### Screening iodine-doped crystals for a chosen change in volume per atom

Calculations with PBE in GPAW 26.7.0, one candidate at a time, are to find which of 9 iodine-doped crystals has a change in volume per atom of 3.510 % within 0.090 %.

Earlier calculations supply the distance to the site's neighbours of the candidates, which the table below collects.

| candidate | crystal structure | defect | mean distance to neighbours (Å) |
|---|---|---|---|
| Na4AgCl5 | Immm | I-doped, cell of 30 atoms | 3.060 |
| ZnTe | zinc blende | I-doped, cell of 32 atoms | 2.916 |
| BaCd2TeC | P3m1 | I-doped, cell of 30 atoms | 3.465 |
| Ca3TeC | Pm-3m | I-doped, cell of 35 atoms | 3.638 |
| TeS3 | Im-3m | I-doped, cell of 32 atoms | 2.964 |
| SbAs2Te3 | P3m1 | I-doped, cell of 36 atoms | 3.241 |
| ZnSe | I-4m2 | I-doped, −1% biaxial strain in the (001) plane, cell of 32 atoms | 2.829 |
| CuBS2 | I-42d | I-doped, cell of 32 atoms | 2.445 |
| Zn3CdSe4 | Pmm2 | I-doped, +1.2% biaxial strain in the (100) plane, cell of 32 atoms | 2.889 |

Among iodine-doped crystals, a larger distance to the site's neighbours has mostly come with a smaller change in volume per atom in earlier results, which guides the selection.

The first candidate is I-doped SbAs2Te3, with a change in volume per atom of 1.178 %. This result is too low, so a crystal with a smaller distance to the site's neighbours is taken next: I-doped CuBS2, with a distance to the site's neighbours of 2.445 Å. It gives 3.526 %. This is the crystal in question, and no further candidates need be examined.